# A crystal with the wanted change in volume per atom among arsenic-doped crystals

The task here is to pick out, from 11 arsenic-doped crystals, one with a change in volume per atom of 4.7 % to within 0.2 %. The change in volume per atom is calculated one crystal after another, using PBE in VASP 6.6.1. From earlier calculations, the distance to the site's neighbours of each candidate is already known:

```json
[
  {"candidate": "Si14GeSn", "crystal structure": "P-42m", "defect": "As-doped, cell of 32 atoms", "mean distance to neighbours (Å)": 2.4577},
  {"candidate": "SiGe3", "crystal structure": "P3m1", "defect": "As-doped, cell of 36 atoms", "mean distance to neighbours (Å)": 2.5477},
  {"candidate": "Zn3CdS4", "crystal structure": "P3m1", "defect": "As-doped, cell of 32 atoms", "mean distance to neighbours (Å)": 2.5323},
  {"candidate": "IrSi", "crystal structure": "Pnma", "defect": "As-doped, cell of 32 atoms", "mean distance to neighbours (Å)": 2.6256},
  {"candidate": "Si9Ge", "crystal structure": "R3m", "defect": "As-doped, cell of 30 atoms", "mean distance to neighbours (Å)": 2.4540},
  {"candidate": "Si3GeC4", "crystal structure": "P3m1", "defect": "As-doped, cell of 32 atoms", "mean distance to neighbours (Å)": 2.2551},
  {"candidate": "TlAgSe", "crystal structure": "Pnma", "defect": "As-doped, cell of 24 atoms", "mean distance to neighbours (Å)": 2.6349},
  {"candidate": "HfTiSi2", "crystal structure": "P2_1/m", "defect": "As-doped, cell of 32 atoms", "mean distance to neighbours (Å)": 2.6796},
  {"candidate": "Li3SbTe4", "crystal structure": "P-43m", "defect": "As-doped, cell of 32 atoms", "mean distance to neighbours (Å)": 2.7474},
  {"candidate": "S", "crystal structure": "P3_221", "defect": "As-doped, cell of 27 atoms", "mean distance to neighbours (Å)": 2.2677},
  {"candidate": "Al5GaN6", "crystal structure": "P31m", "defect": "As-doped, cell of 36 atoms", "mean distance to neighbours (Å)": 2.2698}
]
```

Earlier results for arsenic-doped crystals show that those with a larger distance to the site's neighbours mostly have a smaller change in volume per atom. That guides which candidate to try.

I started with As-doped SiGe3, which gives a change in volume per atom of 0.9 %. Too low. Going to a smaller distance to the site's neighbours, I picked As-doped S (2.2677 Å), which gives 2.8 %. That's too low, so next is a crystal with a smaller distance to the site's neighbours: As-doped Si3GeC4, at 2.2551 Å. It gives 4.8 %. This result fits, so this crystal is the answer and the search ends.